The question is at which biaxial strain in the (11-20) plane the volume per atom of TaNbC (P-3m1) reaches 14.10 Å³, within 0.03 Å³. It is answered by r2SCAN calculations in the unnamed plane-wave code. Runs can be performed at the following settings only: -1.5, -0.75, 0, +0.75 and +1.5 %.

A starting run at 0 % yields 13.97 Å³. It is known that stretching a crystal usually gives it more volume. With the current value too low, the search was therefore moved to +0.75 %, which gave 14.11 Å³. The result lies close enough to the target, and no further runs are needed. In total, two runs were made.